The following runs, performed with HSE06 in VASP, seek the biaxial strain in the (0001) plane that brings the mean nearest-neighbour distance of La2MgSiO6 (R-3) to 1.937 Å, with a tolerance of 0.001 Å. Calculations are available only at the following settings: -3.6, -2.4, -1.2 and 0 %.

Starting at 0 %, the value obtained is 1.953 Å. So far the result is too high. It is known that stretching a crystal usually moves its atoms apart. The search therefore moves to -2.4 %, which yields 1.937 Å. With this result inside the tolerance, the search is complete after two runs.